### Selecting among crystals of space group R3 by degree of spin polarisation near the Fermi level

The aim is to find, among 12 crystals of space group R3, one whose degree of spin polarisation near the Fermi level equals 64.82 % within 3.00 %. Candidates are calculated one at a time with PBEsol, using VASP. Earlier calculations provide the mean nearest-neighbour distance of each candidate, listed as follows.

| candidate | mean nearest-neighbour distance (Å) |
|---|---|
| Ti2MnCoO6 | 1.916 |
| NbMn2RuO6 | 1.999 |
| CdCuSn2O6 | 2.074 |
| TiMn2BiO6 | 1.983 |
| Cr2AlCuTe6 | 2.669 |
| MnCo3Ge3Pb | 2.382 |
| Li2V2Te3O3 | 2.188 |
| Fe3SO6 | 1.745 |
| Fe4Si3Pb | 2.333 |
| Mn3MoGe4 | 2.421 |
| Fe3RuSn4 | 2.603 |
| CdCuSiGeO6 | 1.872 |

Earlier results for crystals of space group R3 show that those with a larger mean nearest-neighbour distance mostly have a lower degree of spin polarisation near the Fermi level. This guides the choice of candidates.

Fe4Si3Pb is calculated first and gives a degree of spin polarisation near the Fermi level of 74.57 %.

Being above the target, the result calls for a larger mean nearest-neighbour distance. The next candidate, Mn3MoGe4 at 2.421 Å, gives 7.90 %.

A straight line through the last two results puts the target at a mean nearest-neighbour distance of about 2.346 Å. Of the remaining candidates, MnCo3Ge3Pb comes nearest (2.382 Å), and it gives 53.85 %.

The results indicate that the wanted crystal should have a mean nearest-neighbour distance between 2.333 Å and 2.382 Å, in line with the rule used to select candidates. None of the candidates not yet computed lies in this range. The closest value obtained was 74.57 %, for Fe4Si3Pb, with 64.82 % as the target. The search comprised three runs in total.